# Finding the strain along [001] under uniaxial stress that gives Th3B2C3 (P2/m) a chosen transverse strain

Here the strain along [001] under uniaxial stress serves as the setting to be tuned. The goal is a transverse strain of 0.385 % for Th3B2C3 (P2/m), within 0.040 %, as calculated with PET-MAD-S 1.6 in UPET 0.3.1. The search is restricted to -2, -1, +1 and +2 %, since runs are possible at these settings alone.

The search begins at −1 %, which gives 0.176 %. The last result was too low. The correction follows from the fact that a crystal that is stretched in one direction usually shrinks across it. The next run was made at −2 %. This gave 0.363 %. With this result, the target of 0.385 % is met within the tolerance. The search is complete.